**Finding a set density of states near the Fermi level among crystals that contain nitrogen**

The question is which of 10 crystals that contain nitrogen reaches a density of states near the Fermi level of 0.31 states/eV per atom, within 0.02 states/eV per atom. Each candidate is calculated in turn, with AM05 in Quantum ESPRESSO 7.5. The structures used here come from a relaxation with r2SCAN. That step came first. Known mean atomic mass of the candidates:

| candidate | structure | mean atomic mass (u) |
|---|---|---|
| Ti2NbVN4 | Cmmm | 36.95 |
| TaVN2 | Imm2 | 64.98 |
| VMoN2 | P-3m1 | 43.73 |
| AlGa4As3N2 | R3m | 55.87 |
| TiMo3CN3 | P3m1 | 48.72 |
| HfTi2NbN4 | P4/mmm | 52.89 |
| NbN | NiAs type | 53.46 |
| Ta2WCN2 | Pm | 97.63 |
| TiNb2CN2 | P3m1 | 45.62 |
| ZrW2N3 | I4/mmm | 83.49 |

Earlier data on crystals that contain nitrogen: mean atomic mass and density of states near the Fermi level mostly move in opposite directions. So a higher mean atomic mass points to a lower density of states near the Fermi level. This guides the selection. Start with Ti2NbVN4. The run gives 0.50 states/eV per atom. The last result is too high, so the search moves to a higher mean atomic mass. AlGa4As3N2 (55.87 u) gives 0.07 states/eV per atom. A straight line through the last two results puts the target at a mean atomic mass of about 45.31 u. Of the candidates left, TiNb2CN2 comes nearest with 45.62 u, and it gives 0.46 states/eV per atom. A straight line through the last two results puts the target at a mean atomic mass of about 49.56 u. Closest among those left is TiMo3CN3 (48.72 u), which gives 0.32 states/eV per atom. This crystal meets the target. The search is complete.